# Selecting a crystal with a target effective electron mass from crystals that contain indium

The aim is to identify, among 13 crystals that contain indium, one with an effective electron mass of 0.254 mₑ within 0.010 mₑ, and to this end the candidates are calculated one at a time with r2SCAN+rVV10 in VASP. The geometries were not relaxed anew here, but taken from an earlier relaxation with r2SCAN.

Previous calculations supply the band gap of all candidates considered here, which are listed in the following table.

```
candidate             band gap (eV)
InPO4 (P3_121)                  3.8
LiInSeS (I2_12_12_1)            2.4
NaInSe2 (I-42d)                 1.9
YScIn2N4 (I-4m2)                1.6
In6SbAsP4 (C222)                0.4
ZnIn4CdSe8 (C2)                 1.4
CaInBr3 (Pnma)                  2.8
Ga3In2P5 (R3m)                  1.2
Sc2GaInO6 (R3)                  3.9
In2O3 (P3_121)                  0.8
InAgS2 (I-42d)                  0.8
AlGaIn2O6 (Cm)                  2.4
Al2InN3 (Cmc2_1)                1.9
```

Earlier results for crystals that contain indium show that those with a larger band gap mostly have a larger effective electron mass, and this trend guides the choice of candidates. The first candidate is NaInSe2, and its effective electron mass is calculated to be 0.235 mₑ. Since this is too low, a crystal with a larger band gap is taken next: AlGaIn2O6, with a band gap of 2.4 eV, which gives 0.256 mₑ. This crystal is therefore the one that was sought, and the search ends here.